### The biaxial strain in the (001) plane that gives NbGa3 (I4/mmm) a chosen c-axis product of resistivity and mean free path

Calculations with PBEsol, run in the unnamed code, were used to find the biaxial strain in the (001) plane that brings the c-axis product of resistivity and mean free path of NbGa3 (I4/mmm) to 34.938 ×10⁻¹⁶ Ω m², allowing a deviation of 0.200 ×10⁻¹⁶ Ω m². For this question the available runs cover -1.5, -0.75, 0, +0.75 and +1.5 % only.

Starting at -0.75 %, the calculation gives 33.954 ×10⁻¹⁶ Ω m². The value is too low so far, and with a single data point the direction is not yet known. The second run, at +0.75 %, comes out at 36.037 ×10⁻¹⁶ Ω m².

A linear estimate from the last two results puts the target near -0.04 %, so the next run is at 0 %, the closest setting available, and gives 35.071 ×10⁻¹⁶ Ω m². This result lies within the tolerance, and the search ends.

For reference, every run mentioned so far appears below, in the sequence in which it was performed.

```
strain (%)  c-axis product of resistivity and mean free path (×10⁻¹⁶ Ω m²)
-0.75                                                               33.954
0.75                                                                36.037
0                                                                   35.071
```